**Selecting from crystals that contain niobium by effective electron mass**

Goal: an effective electron mass of 0.642 mₑ (tolerance 0.020 mₑ) among 14 crystals that contain niobium. Method: PBEsol in the unnamed code, one candidate per run. The minimum direct gap of each candidate is known from earlier calculations and is listed below.

```
candidate       structure  minimum direct gap (eV)
TaNbO5               I4mm                     1.29
Nb2O5                C2/c                     2.74
Li2NbBiO6              R3                     1.69
Ta3NbO10             Amm2                     2.77
Li2TaNbO6            P4/m                     2.37
NbIn2SbO8              Cm                     2.08
RbLiTaNbO6            R3m                     2.59
BaMg3Nb2Al2O12       I4mm                     0.98
TaNbO5             P2_1/m                     2.77
Nb2S5                Pbam                     0.40
Li2NbBiO6             R-3                     1.78
TaNbSb2O10             Pm                     2.02
LaNbS4               C2/c                     0.36
Ba2ScNbO6          P4/mmm                     0.70
```

Earlier results for crystals that contain niobium link the two properties: a larger minimum direct gap mostly means a larger effective electron mass. I pick the candidate accordingly.

1. My first calculation was for Li2NbBiO6 (R-3). It gave 0.697 mₑ.
2. The result is above the target. Next came Li2NbBiO6 (R3), with a smaller minimum direct gap of 1.69 eV, which gave 0.628 mₑ.

This is the crystal the search was meant to find, and no further candidates need checking.